At which share of As replaced by P does AlAs (wurtzite) reach a density of 2.7 g/cm³, within 0.1 g/cm³? I worked this out with PBEsol calculations in GPAW. The setup allows runs at 0, 25, 50, 75 and 100 %, but not at any other setting.

I started at 25 %, which gave 3.4 g/cm³.

Too high, but with only one run I couldn't tell which way to move. A second run at 75 % gave 2.7 g/cm³.

This lands close enough to the target of 2.7 g/cm³, and the search ended after two runs.